At which pressure does the volume per atom of InCuO2 (P4mm) come to 11.52 Å³? We accept results within 0.06 Å³. The calculations use PBEsol in GPAW. The runs are limited to 0, 3, 6, 9 and 12 GPa.

The first run is at 0 GPa. It gives 12.06 Å³. The value so far is too high. We know that pressure lowers the volume per atom. So the next run used 6 GPa. It gave 11.23 Å³.

From the last two runs, a straight line puts the target near 3.9 GPa. We use 3 GPa, which is nearest. This gives 11.54 Å³. So the target of 11.52 Å³ is met within the tolerance. It took three runs.